Target: a density of states near the Fermi level of 1.29 states/eV per atom for Fe (I4/mmm), within 0.01 states/eV per atom. The strain along [100] under uniaxial stress is varied, and each run is calculated with PBEsol in FLEUR. The underlying structures come from a prior relaxation with PBE. Only the settings -1.6, -0.8, 0, +0.8 and +1.6 % are accessible to the calculations.

The run at +0.8 % comes first and gives 1.32 states/eV per atom.

The value is too high. With a single run the direction is unclear, so a second run is made at 0 %. It gives 1.29 states/eV per atom.

This lies within the tolerance, and the search is complete.